Of 10 crystals of four elements, one with a Debye temperature of 531 K, within 20 K, is sought. Each candidate is calculated in turn with PET-OMat-S in UPET 0.3.1. Values of volume per atom from earlier calculations are as follows.

```
candidate	volume per atom (Å³)
TiPt7Si5Ge3 (Pm)	16.002
MgPb2Te2Se (P-3m1)	30.628
Zn2SiGeN4 (Pc)	11.145
La2MnCoO6 (Fm-3m)	11.919
MnCuAuPt (Pmm2)	14.957
CuAgPdSn (Pmmm)	16.690
ZnAlSbTe (R3m)	29.898
MgCd5Te5Se (Cm)	34.816
Al2InAs2N (Imm2)	20.249
HfTiCr2N4 (P2/m)	9.715
```

In earlier results for crystals of four elements, the Debye temperature is mostly lower where the volume per atom is larger. This is used to select among the candidates.

The first candidate is CuAgPdSn. Its Debye temperature: 231 K. Too low. Next candidate, smaller in volume per atom: HfTiCr2N4 (9.715 Å³), with 659 K. The linear estimate for the volume per atom is about 11.801 Å³, and of the remaining candidates La2MnCoO6 comes nearest, with 11.919 Å³. It gives 436 K. A straight line through the last two results puts the target at a volume per atom of about 10.980 Å³. Nearest among those left: Zn2SiGeN4 (11.145 Å³), which gives 654 K. After four runs, the search ends without a match. The results and the search rule place the required volume per atom between 11.145 Å³ and 11.919 Å³, and none of the untried candidates falls in that range. The nearest value obtained is La2MnCoO6's, 436 K.